Shear modulus of crystals of space group P31m that contain carbon: search for a target value

Target: a shear modulus of 102 GPa, within 3 GPa. Candidates: 10 crystals of space group P31m that contain carbon. Method: PET-MAD-S 1.6 in UPET, one candidate per run. Values of formation energy for each candidate, from earlier calculations, are listed below.

| candidate | formation energy (eV/atom) |
|---|---|
| Si6Ge5C | 0.093 |
| Ta4CN | -0.880 |
| Si2SnC | 0.356 |
| TaNbC | -0.659 |
| HfMoC | -0.549 |
| AlMoC | -0.014 |
| HfSn5C6 | 0.548 |
| Zr3Hf3C5N | -1.060 |
| TiMoC | -0.583 |
| Zr3Hf3CN5 | -1.793 |

Earlier results show that shear moduli of crystals of space group P31m that contain carbon mostly fall as their formation energies rise. The choice of candidates follows this. The search starts with TaNbC, which gives 106 GPa. Too high. Moving to a higher formation energy, the next run is TiMoC (formation energy -0.583 eV/atom), with a result of 104 GPa. With this result the target of 102 GPa is met. This is the crystal sought.